**Setting the mean nearest-neighbour distance of Mg3Zn2Cd3O8 (Pmm2): a search over biaxial strain in the (001) plane**

Calculations with MACE-MPA-0 in MACE 0.3.16 determine the biaxial strain in the (001) plane at which Mg3Zn2Cd3O8 (Pmm2) has a mean nearest-neighbour distance of 2.18 Å, to within 0.01 Å. Runs are available only at -3, -1.5, 0, +1.5 and +3 %.

At -3 % the result is 2.12 Å.
The last result was too low. Given that stretching a crystal usually moves its atoms apart, -1.5 % is chosen next. It yields 2.13 Å.
The value moved toward the target without reaching it, so the next run goes further, to +1.5 %. It gives 2.16 Å.
By a linear estimate the target lies at about +3.5 %. The next run is at the nearest available setting, +3 %: 2.18 Å.
The target was 2.18 Å. This result is within tolerance, and the search stops here.

Complete run log, in sequence:

```
strain (%)  mean nearest-neighbour distance (Å)
-3                                         2.12
-1.5                                       2.13
1.5                                        2.16
3                                          2.18
```